For InBr (Cmcm), the mean nearest-neighbour distance should come to 3.07 Å, within 0.01 Å. Calculations with AM05 in VASP 6.6.1 determine the biaxial strain in the (010) plane needed. Calculations are available only at the following settings: -4.5, -3, -1.5 and 0 %.

The first run, at 0 %, gives 3.00 Å. Starting at an extreme setting gave a value below the target. The remaining candidates therefore all lie on one side, and −1.5 % is tried next. The result is 3.02 Å. The linear estimate from the last two runs is about −5.2 %. We take −4.5 %, the nearest setting available, and obtain 3.07 Å. The result is close enough to the target of 3.07 Å, and the search stops here.